**Setting the density of Na2Se (antifluorite) by varying the pressure**

To find out at which pressure the density of Na2Se (antifluorite) equals 2.86 g/cm³ to within 0.01 g/cm³, a series of PET-OMat-S calculations was run in UPET. Only the settings 0, 1, 2 and 3 GPa were available for the runs.

Starting at 0 GPa, the calculation returns 2.58 g/cm³. It is known that pressure raises the density. As the current value was too low, this pointed towards 1 GPa, and that run returned 2.69 g/cm³. A linear estimate from the last two runs puts the target near 2.5 GPa, so I chose the nearest available setting, 3 GPa, where the result is 2.86 g/cm³. That is within the tolerance, so this run concluded the search.